Calculations at the PBE level in VASP are used here to find, one by one, which of 14 crystals that contain gallium has a transverse speed of sound of 4.76 km/s, within 0.10 km/s.

Earlier calculations already provide volume per atom for all candidates, summarised in this table.

| candidate | structure | volume per atom (Å³) |
|---|---|---|
| AlGaAu | half-Heusler | 18.97 |
| Ga3InN4 | P-43m | 12.77 |
| Ga3AlN4 | P3m1 | 11.48 |
| GaNi3 | Cu3Au type | 11.52 |
| Al2Ga2SiO8 | C2/m | 10.21 |
| AlGaAsP | I2_12_12_1 | 22.20 |
| Ga2In2AsP3 | Cmm2 | 24.26 |
| GaIn3Bi4 | P-43m | 38.50 |
| GaIn4As5 | Imm2 | 28.39 |
| Ga2Au | antifluorite | 19.90 |
| Ga2In3AsP4 | R3m | 24.80 |
| GaIn2P3 | P3m1 | 24.57 |
| YScGaN3 | P3m1 | 11.99 |
| GaAgO2 | P3m1 | 13.96 |

Guiding the choice is a rule from earlier results for crystals that contain gallium: as volume per atom rises, transverse speed of sound mostly falls.

A first calculation on Ga2Au yields 1.32 km/s.

Too low. Next is Al2Ga2SiO8, whose volume per atom of 10.21 Å³ is smaller, with a result of 4.72 km/s.

The search is complete after two runs, since this crystal meets the target.